# Adjusting the pressure to reach a set volume per atom in Zr3PbO4F6 (Fm-3m)

The aim was to find the pressure for which Zr3PbO4F6 (Fm-3m) has a volume per atom of 10.906 Å³, to a tolerance of 0.040 Å³. Calculations were carried out with PBEsol in the unnamed code. Runs are available at 0, 4, 8, 12 and 16 GPa and at no other settings.

The first calculation, at 0 GPa, gave 11.560 Å³. The next setting, 8 GPa, was selected on physical grounds: the value so far was too high, and pressure lowers the volume per atom. This run gave 11.082 Å³. A straight line through the last two points reaches the target at about 10.9 GPa. The nearest available setting is 12 GPa, which gave 10.878 Å³. The result is within the tolerance, and no further runs were needed. In total the search took three runs.